Finding the pressure that gives AlIr (CsCl type) a chosen mean nearest-neighbour distance

The pressure is adjusted until the mean nearest-neighbour distance of AlIr (CsCl type) lies within 0.002 Å of 2.573 Å. Each run uses MACE-MPA-0 as implemented in MACE. Runs could be carried out at 0, 4, 8, 12 and 16 GPa and at no other setting.

The initial setting is 0 GPa. It gives 2.607 Å. The value obtained so far was too high. It is known that pressure usually brings the atoms closer together. The next run therefore used 8 GPa, on the side this points to. It gave 2.583 Å.

Drawing a straight line through the last two points places the target near 11.3 GPa. At 12 GPa, the nearest setting, the result is 2.572 Å. The target was 2.573 Å, and this result lies within the tolerance. The search therefore ends.

For reference, the following table gathers the runs in their original order.

| pressure (GPa) | mean nearest-neighbour distance (Å) |
|---|---|
| 0 | 2.607 |
| 8 | 2.583 |
| 12 | 2.572 |